I searched 12 crystals of space group P3m1 for a minimum direct gap of 2.82 eV, with a tolerance of 0.10 eV, calculating one candidate at a time with PBE+SOC in SIESTA 5.4.2. The structures were relaxed beforehand with PBE, not with the method used for these values. The mean atomic mass is already known for every candidate, as listed below.

```
candidate  mean atomic mass (u)
NaLiSO                     19.5
ScGaN2                     35.7
AlInAsP                    61.9
RbLiSO                     35.1
GaAlN2                     31.2
CsLiSO                     47.0
InAlN2                     42.5
AlBN2                      16.5
GaSbN2                     54.9
YGaN2                      46.7
ScAlN2                     25.0
Si3Ge5                     55.9
```

Earlier results for crystals of space group P3m1 suggest that the minimum direct gap is mostly smaller when the mean atomic mass is higher. That guided my choice.

The first candidate is AlInAsP, and its minimum direct gap comes out as 0.68 eV. The value is too low, so InAlN2 is tried next for its lower mean atomic mass of 42.5 u. It gives 0.98 eV. That is too low. The next candidate has a lower mean atomic mass. It is ScAlN2, at 25.0 u, and it gives 3.20 eV. A straight line through the last two results puts the target at a mean atomic mass of about 28.0 u. Of the candidates left, GaAlN2 comes nearest with 31.2 u, and it gives 2.76 eV. So this is the crystal I was looking for.